The question is which of 12 crystals that contain lead has a maximum zone-centre phonon frequency without LO shift of 806.46 cm⁻¹. A tolerance of 30.00 cm⁻¹ is allowed. Each candidate is calculated one at a time with MACE-MPA-0 in MACE 0.3.16.

Earlier calculations give the mean nearest-neighbour distance of each candidate. The table lists these values.

| candidate | structure | mean nearest-neighbour distance (Å) |
|---|---|---|
| Ta2PbAs2O9 | I4/mmm | 2.0180 |
| La2TiPbO6 | R-3 | 2.1246 |
| Zn3PbTe2Se2 | Pm | 2.6299 |
| Zr2SnPb3O9 | Pm | 2.1212 |
| NaPb3 | Cu3Au type | 3.4811 |
| Ti2SiPbO6 | P4mm | 1.9158 |
| SnPbCl4 | R-3m | 3.0291 |
| BaMnPbAs | Imm2 | 2.9446 |
| SrZr2PbO6 | I-42m | 2.2266 |
| BaZr2PbO6 | Cmcm | 2.2382 |
| BaZr2PbO6 | I4mm | 2.2151 |
| CaZrTiPbO6 | F-43m | 2.1578 |

The choice rests on earlier results for crystals that contain lead. There, a larger mean nearest-neighbour distance mostly comes with a lower maximum zone-centre phonon frequency without LO shift.

Zn3PbTe2Se2 is calculated first. Its maximum zone-centre phonon frequency without LO shift is 196.81 cm⁻¹. The value is too low. We choose Ti2SiPbO6, whose mean nearest-neighbour distance is smaller, at 1.9158 Å. It returns 795.12 cm⁻¹. This crystal meets the target of 806.46 cm⁻¹. The search stops here.